The task is to find which of 12 crystals that contain molybdenum has a Young's modulus of 289 GPa, within 10 GPa. The Young's modulus is calculated for one candidate at a time, with PET-OMat-S in UPET 0.3.1. The mean nearest-neighbour distance of each candidate is known from earlier calculations. The table lists these values.

```
candidate           mean nearest-neighbour distance (Å)
VMoB4 (P-6m2)                                    1.9058
Mn2MoSi (Heusler)                                2.5030
Au7Mo (Fm-3m)                                    2.9383
TaNb4W8Mo (Amm2)                                 2.7532
NbMo2Ge6 (C222)                                  2.6471
ZrHfTi3MoN6 (Cm)                                 2.1283
Hf2TiVMo8 (P-4m2)                                2.7843
Ti3MoN2 (Imm2)                                   2.0336
Ta2Nb2WMoC3N3 (Cm)                               2.1871
CrMoB8 (C2/m)                                    1.8371
ZrTiMoN3 (P3m1)                                  2.1735
TiMoSi3Ge (C2)                                   2.5348
```

For crystals that contain molybdenum, earlier results link mean nearest-neighbour distance and Young's modulus. A higher value of one mostly comes with a lower value of the other. The choice of candidates follows this. The search starts with NbMo2Ge6. The result is 234 GPa. The target is higher than this. A smaller mean nearest-neighbour distance is needed. TiMoSi3Ge, with 2.5348 Å, yields 283 GPa. This value is close enough to the target. No further crystal is checked.